The target is a density of states near the Fermi level of 0.300 states/eV per atom for Pd3Pt2IrGe3 (Pm), with an accepted deviation of 0.004 states/eV per atom. The required biaxial strain in the (010) plane is found from a series of PBEsol calculations in VASP. Runs are restricted to the settings -3, -1.5, 0, +1.5 and +3 %.

At 0 %, a value of 0.350 states/eV per atom is obtained in the first run. As the value exceeds the target and the direction of change is not yet known, a further run at +3 % is carried out. It yields 0.387 states/eV per atom.

From a linear estimate based on the last two results, the target is expected near -4.1 %. The closest setting that can be used is -3 %, where 0.302 states/eV per atom is obtained. This is within the tolerance around the target of 0.300 states/eV per atom, and the search is ended after three runs.